Locating a crystal with a chosen shear modulus among crystals that contain selenium

Among 13 crystals that contain selenium, we seek one whose shear modulus equals 23.33 GPa within 0.90 GPa. The shear modulus is computed with PET-MAD-S 1.6 in UPET, for a single candidate per run. Earlier calculations already give the volume per atom for every candidate. These values are collected in the following table.

```
candidate,volume per atom (Å³)
ZnCd2HgTe2Se2 (Pm),30.4
Ag3Bi2PSe6 (P-3m1),23.3
Mg3Zn3Se5S (Cm),23.9
LaPd3Se4 (Pm-3n),22.0
Mg2Cd2HgSe5 (R3m),28.0
In4SeS3 (Pm-3m),23.2
Ga6SbPSe4 (C2/m),20.2
MgSnTeSe (P4/mmm),26.9
Ag2HgSnSe4 (I-42m),28.2
Mg6TeSeS4 (P3),24.9
Tl3AsSeS2 (Cm),28.6
NaMoSe3 (cubic perovskite),24.8
LiGaSe2 (I-42d),23.4
```

Previous results for crystals that contain selenium suggest a rule we can use here: a larger volume per atom mostly comes with a lower shear modulus. We pick candidates accordingly. The first candidate is Ga6SbPSe4. Its shear modulus comes out as 26.94 GPa. Since we are above the target, we move to a larger volume per atom. LaPd3Se4, at 22.0 Å³, gives 28.90 GPa. Against expectation, the value for LaPd3Se4 moved away from the target. We keep in mind that the volume per atom is only a rough guide and carry on. We are above the target and go to a larger volume per atom: the calculation for Mg3Zn3Se5S, with a volume per atom of 23.9 Å³, yields 22.18 GPa. The last two results, on a straight line, point to a volume per atom of roughly 23.6 Å³. Among those left, LiGaSe2 is closest (23.4 Å³). Result: 18.39 GPa. The result for LiGaSe2 moved away from the target, against the rule of thumb. So the volume per atom is not all that counts. We continue the search. We are below the target and go to a smaller volume per atom: the calculation for In4SeS3, with a volume per atom of 23.2 Å³, yields 23.73 GPa. The search is complete: this is the crystal we were after, found after five runs.